**Target electron affinity in films that contain oxygen: a candidate search**

The question is which of 9 films that contain oxygen has an electron affinity of 3.838 eV, within 0.040 eV. The electron affinity is calculated for one candidate at a time with PBE in the unnamed plane-wave code.

The following table lists the previously calculated mean nearest-neighbour distance of each candidate.

| candidate | crystal structure | film | mean nearest-neighbour distance (Å) |
|---|---|---|---|
| TiVO4(100) | Pmn2_1 | 7.3 Å | 1.78 |
| MgZn3Cd2O6(10-10) | P31m | 15.3 Å | 2.00 |
| Sr2ZrHfO6(100) | I4/m | 8.7 Å | 2.13 |
| AlInO3(11-20) | R3m | 6.6 Å | 1.89 |
| CdSO4(100) | Pmn2_1 | 13.1 Å | 1.62 |
| VMnO4(100) | Pmn2_1 | 5.7 Å | 1.74 |
| CoAgO2(11-20) | P6_3/mmc | 5.8 Å | 1.92 |
| SiO2(010) | Pna2_1 | 10.7 Å | 1.60 |
| Sc2O3(0001) | R-3c | 9.6 Å | 2.03 |

Since earlier results for films that contain oxygen show that a smaller electron affinity is mostly found together with a larger mean nearest-neighbour distance, the candidates were chosen accordingly.

TiVO4(100) was calculated first and gives 4.196 eV. To bring the result down, CoAgO2(11-20) was tried, having a larger mean nearest-neighbour distance of 1.92 Å. It gives 4.445 eV. With CoAgO2(11-20), the value moved away from the target, which the rule of thumb did not predict. Mean nearest-neighbour distance therefore does not account for everything, and more candidates are tried. As the result is above the target, Sc2O3(0001) was chosen next for its larger mean nearest-neighbour distance (2.03 Å). This gives 3.822 eV. The search therefore stops here, since this is the crystal that was sought.